Which pressure gives Au (fcc) a lattice parameter a of 4.053 Å, within 0.002 Å? Each run is a PBEsol calculation in VASP 6.6.1. Only the settings 0, 2, 4 and 6 GPa are open for runs.

At 0 GPa the calculation gives 4.082 Å. So far the result is too high. Because pressure usually shortens the lattice parameters, the search moves to 4 GPa. The result there is 4.053 Å. This meets the target within the tolerance, and no further runs are needed.